Among 8 crystals that contain aluminium, we look for one with an electronic permittivity of 7.4 within 0.2. The electronic permittivity is calculated for one candidate at a time with PBEsol in VASP 6.6.1. The table below gives the minimum direct gap of each candidate. All values come from earlier calculations.

| candidate | minimum direct gap (eV) |
|---|---|
| Al2GaB3N6 (Cm) | 4.118 |
| ScAl2GaN4 (P-42m) | 3.351 |
| Al2InP3 (Imm2) | 1.547 |
| YV2AlO8 (I-4) | 2.061 |
| Al6As5P (Pm) | 1.306 |
| YAl2N3 (Immm) | 1.970 |
| LuYAl2O6 (I-42m) | 3.747 |
| Sc4AlGaN6 (C2/m) | 1.452 |

Among crystals that contain aluminium, a larger minimum direct gap mostly goes with a lower electronic permittivity. This is known from earlier results. We use it to choose the next candidate.

For YV2AlO8, the first candidate, the electronic permittivity is 5.7. Too low a result calls for a smaller minimum direct gap. The candidate Al6As5P, at 1.306 eV, gives 9.3. The last two results, joined by a straight line, point to a minimum direct gap of about 1.704 eV. Al2InP3 is nearest among those left (1.547 eV) and gives 9.1. This result is too high, so the next candidate should have a larger minimum direct gap. It is YAl2N3, with a minimum direct gap of 1.970 eV, and gives 7.3. This crystal meets the target within the tolerance. The search is complete.